Target: a minimum direct gap of 2.7 eV, within 0.1 eV, among 12 crystals that contain zinc. Candidates are calculated sequentially with PBEsol in FLEUR MaX-R8.1. Before these calculations, all structures had been relaxed with PBE. The table below gives the known mean atomic mass of every candidate.

```
candidate  structure  mean atomic mass (u)
ZnSiO3          C2/m                  28.3
Ba2ZnMoO6      Fm-3m                  53.2
MgZn2SnO4      P-42m                  42.2
ZnS         wurtzite                  48.7
MgZnF4          Cmmm                  27.6
Mg3Zn2O5        C2/m                  28.4
Ca3ZnO4        Pm-3m                  31.2
ZnCd2Te3        P3m1                 112.2
CdZnS2         P-4m2                  60.5
ZnO         P4_2/mnm                  40.7
Zn2BeSeS2       P3m1                  47.1
Mg2ZnO3        P-3m1                  27.0
```

Earlier results for crystals that contain zinc show that those with a higher mean atomic mass mostly have a smaller minimum direct gap, and this guides the choice of the next candidate.

1. The calculation for MgZn2SnO4, the first candidate, yields a minimum direct gap of 0.9 eV.
2. As the value falls short of the target, a crystal with a lower mean atomic mass is chosen next. This is Mg2ZnO3, at 27.0 u, and the result is 2.9 eV.
3. Linear estimate for the mean atomic mass at the target: about 28.5 u. Nearest remaining candidate: Mg3Zn2O5, at 28.4 u, giving 2.7 eV.

The search stops at Mg3Zn2O5, which gives 2.7 eV and so meets the target of 2.7 eV after three runs.